At what pressure does the lattice parameter a of Sr2NbBiO6 (P4/mmm) come to 4.1988 Å? A result within 0.0090 Å is accepted, and each run is made with PBE in SIESTA 5.4.2. The settings at which a calculation may be performed are restricted to 0, 5, 10 and 20 GPa.

First, the calculation is carried out at 5 GPa. The result is 4.2393 Å.

The next setting is fixed by the observation that pressure usually shortens the lattice parameters. As the present value is too high, the run is made at 20 GPa. It gives 4.1136 Å.

A straight-line estimate from the last two runs gives approximately 9.8 GPa. The nearest possible setting, 10 GPa, is taken, and a value of 4.1925 Å results.

This value is accepted, as it lies within the tolerance of the target.